The search is for one of 10 crystals that contain gallium with an elastic constant C12 of 38.6 GPa, give or take 2.0 GPa. Each candidate is calculated in turn with MACE-MPA-0 in MACE.

The table below collects the formation energy of each candidate, taken from earlier calculations.

| candidate | structure | formation energy (eV/atom) |
|---|---|---|
| Al2GaIn3Sb6 | P-4m2 | -0.14 |
| Ga7As3P4 | R3m | -0.39 |
| ScGaCu2S4 | I-42m | -0.86 |
| Ca4AlGa3Si4H4 | P3m1 | -0.42 |
| Sr2GaSbO6 | P4/mmm | -2.33 |
| Al3GaIn3Sb7 | R3m | -0.13 |
| GaIn3Cu4O8 | P-3m1 | -1.29 |
| Ga4In4Sb3As5 | P3m1 | -0.21 |
| ScGa4InN6 | P3m1 | -0.57 |
| Al2GaInS6 | P-3m1 | -0.70 |

Previous results give us a rule of thumb for crystals that contain gallium. When their formation energy is higher, their elastic constant C12 is mostly lower, and this guides the choice.

1. The search begins with GaIn3Cu4O8, giving 75.9 GPa.
2. The result is above the target, so we turn to a crystal with a higher formation energy, namely Ga4In4Sb3As5 (-0.21 eV/atom), which gives 37.5 GPa.

This is the crystal we were looking for.